# NaS (P6_3/mmc): adjusting pressure to reach a given mean nearest-neighbour distance

Using Quantum ESPRESSO 7.5 at the PBE level, we searched for the pressure giving NaS (P6_3/mmc) a mean nearest-neighbour distance of 2.5457 Å, within 0.0040 Å. We can carry out calculations at 0, 2, 4 and 6 GPa, and at no other settings.

The run at 4 GPa comes out at 2.4842 Å. Because pressure usually brings the atoms closer together, a result that is too low calls for a move towards 2 GPa. That run gives 2.5110 Å. The last two points, joined by a straight line, meet the target at about -0.6 GPa. We used 0 GPa, the nearest setting, which gives 2.5459 Å. This is close enough to 2.5457 Å, and the search ends after three runs.